The target is an in-plane stress of 2.987 GPa for CoSbO4 (I-4m2), within 0.300 GPa. The corresponding biaxial strain in the (100) plane is located by a sequence of SevenNet-l3i5 calculations in SevenNet. The set of settings at which runs are possible is limited to -1.6, -0.8, +0.8 and +1.6 %.

The search begins at -1.6 %, where the value is -3.373 GPa. The current value is too low. It is known that more stretching needs more tensile stress. The search therefore moves to +0.8 %, which yields 1.510 GPa.

From a linear estimate based on the last two runs, the target lies at about +1.53 %. The next run is therefore made at +1.6 %, the nearest available setting, and gives 2.827 GPa. With this result inside the tolerance, the search ends.